**Selecting a crystal from crystals of three elements by its minimum direct gap**

The aim of this numerical experiment is to find, among 13 crystals of three elements, one whose minimum direct gap is 1.3 eV within 0.1 eV. The minimum direct gap is calculated with PBE+D3(BJ) in Quantum ESPRESSO, one candidate at a time.

For each candidate, the formation energy is already known from previous calculations, as the table shows.

```
candidate	formation energy (eV/atom)
Ca2BrCl3 (P3m1)	-2.489
SiSn3S8 (C2/m)	-0.558
CuSO3 (P2_1/m)	-0.550
Cs2HgSe (Heusler)	-0.801
Mg3ZnO4 (Pm-3m)	-2.458
CdH2O2 (P3m1)	-0.882
AlPSe4 (I222)	-0.320
Ga2TeSe (P3m1)	-0.405
MgSnO2 (Pm)	-1.847
ZnPbSe2 (R3m)	-0.364
In4Se3S (C2/m)	-0.504
Ca2HN (P-3m1)	-0.843
LiH2N (I-4)	-0.575
```

Earlier results for crystals of three elements show that those with a higher formation energy mostly have a smaller minimum direct gap, and this guides the choice of the next candidate. For ZnPbSe2, with which the search opens, the result is 0.8 eV. The result is below the target, so we continue with SiSn3S8, a candidate with a lower formation energy (-0.558 eV/atom), and obtain 1.2 eV. This lies within the tolerance around the target of 1.3 eV, so this crystal is the one sought, found after two runs.